**A crystal with the wanted effective electron mass among crystals that contain scandium**

Here is how I searched 9 crystals that contain scandium for an effective electron mass of 1.36 mₑ, within 0.04 mₑ. The runs used r2SCAN in the unnamed code, one candidate at a time. I didn't relax the structures with the method used here. They had been relaxed with PBEsol beforehand.

These are the minimum direct gaps from earlier calculations, one per candidate.

| candidate | structure | minimum direct gap (eV) |
|---|---|---|
| ScAlGaN3 | P3m1 | 3.1 |
| ScInO3 | R3c | 3.5 |
| ScZnInO4 | R3m | 2.4 |
| KScTi2O6 | Amm2 | 3.5 |
| Sc3Al2InN6 | C2/m | 1.3 |
| SrSc2SnO6 | R32 | 2.0 |
| SrSc2HfO6 | Pmc2_1 | 4.6 |
| YSc3Al2N6 | C2/m | 0.9 |
| SrSc2ZrO6 | R32 | 3.7 |

I chose by minimum direct gap. In earlier results for crystals that contain scandium, crystals with a larger minimum direct gap mostly have a larger effective electron mass. The first candidate was SrSc2ZrO6. Its effective electron mass came out at 0.76 mₑ. That is too low, so I picked a crystal with a larger minimum direct gap: SrSc2HfO6, at 4.6 eV. It gave 1.37 mₑ. This one fits, so I stopped here.